Search over thickness of a film with (100) faces for Na3PSe4 (P-42_1c). Target electron affinity: 3.646 eV within 0.020 eV. Each run is a PBE calculation in GPAW. The choice is limited to 7.4, 11, 14.7 and 18.4 Å. Runs at other settings are not possible.

The first run is at 14.7 Å. It gives 4.021 eV. Above target. With one point the trend is unknown, so 18.4 Å is tried next. Result: 4.071 eV.

The last step went the wrong way. The next run is at 7.4 Å, on the other side. It gives 3.655 eV. The value is within the tolerance. The target was 3.646 eV. Runs made: three runs.

Here are the runs, in the order in which they were done.

```
thickness (Å)	electron affinity (eV)
14.7	4.021
18.4	4.071
7.4	3.655
```